Searching crystals of four elements for a given effective electron mass

The question now is which of 13 crystals of four elements has an effective electron mass of 0.343 mₑ, to within 0.040 mₑ. I calculate the effective electron mass with PBEsol in Quantum ESPRESSO 7.5, one candidate at a time.

For each candidate the minimum direct gap is already available from earlier calculations. I list them here.

| candidate | structure | minimum direct gap (eV) |
|---|---|---|
| Mg2HfSnO6 | P4/mmm | 1.183 |
| ScZr2CuO6 | I-42m | 0.969 |
| K2NbBiO6 | Fm-3m | 0.430 |
| Si8GeSnC10 | Pm | 1.015 |
| GePbSeS | Pmc2_1 | 0.908 |
| Zn5TeSe2S2 | I-4m2 | 1.085 |
| SrZrAl2O6 | I-42m | 2.847 |
| Ba3Nb2PbO9 | P-3m1 | 2.170 |
| Mg2HfSiO6 | Cc | 4.815 |
| BaSrHf2O6 | I-42m | 4.005 |
| Ca2ZrHfO6 | Fm-3m | 3.490 |
| MgZrAlIr | F-43m | 1.432 |
| Ga2InB2P5 | I-4m2 | 0.363 |

Earlier results for crystals of four elements show that those with a larger minimum direct gap mostly have a larger effective electron mass. I use this to guide my choice. Starting with BaSrHf2O6, I get 0.643 mₑ. Since the value lies above the target, I choose a crystal with a smaller minimum direct gap. This is SrZrAl2O6 (2.847 eV), which gives 1.281 mₑ. The result for SrZrAl2O6 moved away from the target, against the rule of thumb, so the minimum direct gap is not all that matters. I carry on with the search. Since the value lies above the target, I choose a crystal with a smaller minimum direct gap. This is Ga2InB2P5 (0.363 eV), which gives 0.318 mₑ. That is within the tolerance, so this is the crystal I was looking for.